The question is which strain along [1-100] under uniaxial stress brings the minimum direct gap of ZnCdTeSe (P3m1) to 1.503 eV, within 0.008 eV. It is answered by HSE06+D3(BJ) calculations carried out with VASP. The calculations used crystal structures relaxed with PBE. Runs are available at -4.5, -3, -1.5 and 0 % and at no intermediate or further settings.

The run at -4.5 % is the first and gives 1.391 eV. The first run used a setting at one end of the available range, and the result was too low. Only settings on one side are therefore left, and -1.5 % was run next. It gave 1.506 eV. This is within the tolerance, so the search ends after two runs. The interpolated setting that gives exactly 1.503 eV is about -1.58 %.